For Zn3TeSeS (P3m1), we look for the biaxial strain in the (0001) plane at which the minimum direct gap comes to 0.316 eV, allowing 0.005 eV either way. We use PBE in VASP 6.6.1 for each calculation. We can only run the calculations at the following settings: -1.5, -0.75, 0, +0.75 and +1.5 %. Values in between are not available.

At -1.5 %, the first calculation gives 0.261 eV. Here is what we know so far: the first run used the end of the range, and its value is too low. The remaining settings all lie on one side of it. Trying -0.75 % next, we get 0.290 eV. If we draw a straight line through the last two results, it hits the target at about -0.08 %. We run the nearest available setting, 0 %, and get 0.316 eV. We have hit the target of 0.316 eV closely enough, so no more runs are needed. In total the search took three runs.